The task was to find the biaxial strain in the (001) plane that brought the density of Cd2TeSe (P-4m2) to 5.884 g/cm³, within 0.007 g/cm³. Calculations were done with PBEsol in GPAW. Only the settings -2.4, -1.6, -0.8 and 0 % were accessible to the calculations.

Starting at 0 %, we obtained 5.805 g/cm³.

The result so far was too low. It is known that stretching a crystal usually lowers its density, so -0.8 % was chosen next and gave 5.834 g/cm³.

Following a straight line through the previous two runs to about -2.18 %, we ran at the nearest setting, -2.4 %, and obtained 5.898 g/cm³.

The target lay between the results at -2.4 % and -0.8 %, so the next run was at -1.6 %, between them. It gave 5.865 g/cm³.

The search ended without a match. -2.4 % and -1.6 % were adjacent settings whose results bracketed 5.884 g/cm³, yet both fell outside the tolerance. -2.4 % came closest with 5.898 g/cm³. Linear interpolation put the target at roughly -2.06 %.